Among 12 crystals of space group Pnnm, the task is to identify a crystal whose linear thermal expansion coefficient at 300 K equals 21.4 ×10⁻⁶/K within 0.6 ×10⁻⁶/K. Each candidate in turn is calculated with PET-OMAD-S in UPET 0.3.1. The Debye temperature of each candidate, known from earlier calculations, is listed in the table below.

| candidate | elastic Debye temperature (K) |
|---|---|
| FeTe2 | 338.8 |
| OsAs2 | 398.1 |
| RuP2 | 582.0 |
| FeSe2 | 456.4 |
| OsS2 | 472.1 |
| FeS2 | 695.2 |
| RuAs2 | 446.7 |
| FeP2 | 726.3 |
| CdCl2 | 211.7 |
| FeAs2 | 466.1 |
| CaI2 | 129.4 |
| RuSe2 | 393.2 |

Among crystals of space group Pnnm, earlier results show that those with a higher Debye temperature mostly have a smaller linear thermal expansion coefficient at 300 K. This trend guided the choice of candidates. As a starting point, RuP2 is calculated, giving a linear thermal expansion coefficient at 300 K of 4.8 ×10⁻⁶/K. As this is below the target, the next candidate is CaI2, whose Debye temperature of 129.4 K is lower. Its calculation yields 21.2 ×10⁻⁶/K. Since this lies within the tolerance, the crystal in question is the one sought, and the search stops after two runs.